This entry searches for the biaxial strain in the (0001) plane at which TiCrSiN (R3m) has a mean nearest-neighbour distance of 2.113 Å, within 0.001 Å. All runs use PBEsol in VASP. Runs are available only at -2, -1, 0, +1 and +2 %.

Starting at 0 % gives 2.121 Å. The value is too high, and stretching a crystal usually moves its atoms apart. So −2 % comes next. It gives 2.114 Å. The run at −2 % gives 2.114 Å, which meets the target. Total: two runs.